Among 10 crystals that contain titanium, which one has a Debye temperature of 342.2 K (within 20.0 K)? We compute candidates singly with SevenNet-l3i5 in SevenNet.

The mean atomic mass is known beforehand for every candidate, as the table shows.

<table>
<tr><th>candidate</th><th>mean atomic mass (u)</th></tr>
<tr><td>Ti2VWSi4 (Pmm2)</td><td>55</td></tr>
<tr><td>Ti3C2N (I4/mmm)</td><td>30</td></tr>
<tr><td>HfTi2NbO8 (Cm)</td><td>41</td></tr>
<tr><td>TiVC2 (Fd-3m)</td><td>31</td></tr>
<tr><td>TiCoNiIr (Pmmm)</td><td>89</td></tr>
<tr><td>BaSrTi2O6 (R3m)</td><td>42</td></tr>
<tr><td>TiMo (CsCl type)</td><td>72</td></tr>
<tr><td>ZrTiSi2 (Pmc2_1)</td><td>49</td></tr>
<tr><td>Zr2HfTiN4 (Cm)</td><td>58</td></tr>
<tr><td>TiTaNbC3 (Imm2)</td><td>60</td></tr>
</table>

For crystals that contain titanium, earlier results link a higher mean atomic mass mostly to a lower Debye temperature. We pick candidates with this in mind.

The search begins with TiVC2 and obtains 845.2 K. Since the value is too high, we choose TiMo, with a higher mean atomic mass of 72 u, and obtain 335.1 K. With this the target 342.2 K is reached, and this crystal is our answer. The search uses two runs.